## On the biaxial strain in the (100) plane required for a chosen strain normal to the plane in BaTi2PbO6 (Pmm2)

At which biaxial strain in the (100) plane does the strain normal to the plane of BaTi2PbO6 (Pmm2) come to -1.074 %, within 0.200 %? This question is addressed by PBE calculations performed with ABINIT. The settings considered here are limited to -3, -1.5, +1.5 and +3 %.

The first calculation, at -1.5 %, gives 1.118 %. The result to date is too high. It is established that a crystal that is stretched in a plane usually gets thinner across it, so the search continues with +1.5 %, for which a value of -1.060 % is obtained. The target is reproduced within the tolerance, and the search terminates at this point.